Which of 12 crystals with the wurtzite structure has a band gap of 4.244 eV, within 0.200 eV? We calculate the band gap with revTPSS in VASP, one candidate at a time. The structures used here come from an earlier relaxation with PBEsol, not with the method of the present calculations. Before the search begins, the mean atomic mass is known for every candidate. The table lists these values.

\begin{tabular}{lr}
\hline
candidate & mean atomic mass (u) \\
\hline
ZnS & 49 \\
AlN & 20 \\
GaAs & 72 \\
SiSn & 73 \\
BeO & 13 \\
InSb & 118 \\
TeSe & 103 \\
GaN & 42 \\
AlAs & 51 \\
BN & 12 \\
InP & 73 \\
InAs & 95 \\
\hline
\end{tabular}

The choice of candidate is guided by earlier results for crystals with the wurtzite structure, in which a higher mean atomic mass mostly came with a smaller band gap. The search starts with GaN, which gives 1.788 eV. Too low. The next choice is BN, with a lower mean atomic mass of 12 u, and it yields 5.049 eV. Drawing a straight line through the previous two points, the target should be near a mean atomic mass of 19 u. The nearest remaining candidate is AlN, at 20 u, which gives 4.138 eV. This result meets the tolerance, so this crystal is the one we wanted.